For ZrB2 (P6/mmm), the share of Zr replaced by Al that brings the Poisson's ratio to 0.2086 within 0.0060 was sought through calculations with PET-OMAD-S in UPET. Runs are restricted to the settings 0, 33.3, 66.7 and 100 %.

A first run was made at 100 % and gave 0.2618. Since the first run, at the outermost setting, gave too high a value, only one direction was left open. Accordingly, 33.3 % was examined next, and 0.1716 was obtained. A straight line through the last two runs reaches the target at about 61 %. The nearest available setting, 66.7 %, gave 0.2111. As this falls within the tolerance, no further settings were examined.